**Locating the biaxial strain in the (0001) plane at which Hf2TiN3 (P-3m1) reaches a target density**

Search over biaxial strain in the (0001) plane for Hf2TiN3 (P-3m1). Goal: density 11.23 g/cm³ ± 0.03 g/cm³. Each run uses PBE in CP2K. Runs are available only at 0, +1.5, +3 and +4.5 %.

Run 1 at +3 % yields 10.83 g/cm³. The result so far is too low, and stretching a crystal usually lowers its density. This points to +1.5 %, which gives 11.04 g/cm³. The last two runs, joined by a straight line, put the target near +0.1 %. The run at 0 %, the closest setting available, gives 11.25 g/cm³. The result lies within tolerance. Total: three runs.